The question is which biaxial strain in the (100) plane gives Mg2Al3InO8 (Cm) a volume per atom of 10.10 Å³, with a tolerance of 0.02 Å³. Runs with PET-OMAD-S+D3(BJ) in UPET 0.3.1 settle it. Our calculations admit no settings other than -2.4, -1.6, -0.8 and 0 %.

We start the search at 0 %, which gives 10.30 Å³. So far the value is too high. Given that stretching a crystal usually gives it more volume, the search turns to -0.8 %, where the calculation yields 10.20 Å³.

Drawing a straight line through the last two results, we expect the target at about -1.60 %. The nearest setting we can use is -1.6 %, which yields 10.10 Å³. This meets the target 10.10 Å³ within the tolerance and ends the search after three runs.